Which of the crystals that contain iron has the maximum atomic spin moment I am after

I am searching 15 crystals that contain iron for a maximum atomic spin moment of 2.57 μB, within 0.04 μB, calculating one candidate at a time with PBE in GPAW 26.7.0.

From earlier calculations I already have the mean nearest-neighbour distance of each candidate:

| candidate | structure | mean nearest-neighbour distance (Å) |
|---|---|---|
| FeCoC2 | Pmc2_1 | 1.73 |
| Fe2PdRh | P4/mmm | 2.65 |
| Fe2NiSi | F-43m | 2.45 |
| Fe6CoPt | P4/mmm | 2.51 |
| AlFe3 | Fm-3m | 2.49 |
| Fe5SiB2 | I4/mcm | 2.11 |
| Sr2MnFeO6 | Fm-3m | 2.09 |
| FeNiPdPt | Pmmm | 2.66 |
| MnFePt | Imm2 | 2.62 |
| FeCoB | Ima2 | 2.13 |
| Fe3Pd5 | Pmm2 | 2.65 |
| Fe3Ni3Si2 | Pmmm | 2.47 |
| FeCo2Pd | P4mm | 2.51 |
| ScFe5 | P6/mmm | 2.49 |
| FeNiPtW | P4mm | 2.61 |

Previous results for crystals that contain iron link a larger mean nearest-neighbour distance with a larger maximum atomic spin moment in most cases, and I choose the next candidate with that in mind.

First run: MnFePt, with a maximum atomic spin moment of 3.31 μB. To bring the value down I chose FeCoB, whose mean nearest-neighbour distance of 2.13 Å is smaller. Its result is 2.11 μB. Below target. Next candidate: Fe2NiSi, mean nearest-neighbour distance 2.45 Å, which is larger. It gives 2.56 μB. The result for Fe2NiSi, 2.56 μB, is close enough to 2.57 μB. That took three runs.